The transverse strain of NbO2 (I4_1/amd) depends on the strain along [110] under uniaxial stress. Which strain along [110] under uniaxial stress gives -0.145 %, within 0.030 %? PET-MAD-S 1.6 calculations in UPET are used to find out. Runs are available only at -1, -0.5, +0.5 and +1 %.

First run: -1 %, giving 0.356 %. The value is too high, and a crystal that is stretched in one direction usually shrinks across it. So -0.5 % comes next. It gives 0.181 %. A linear estimate from the last two runs puts the target at about +0.43 %. The next run is at +0.5 %, the nearest setting. Result: -0.163 %. This meets the target of -0.145 %. No further runs.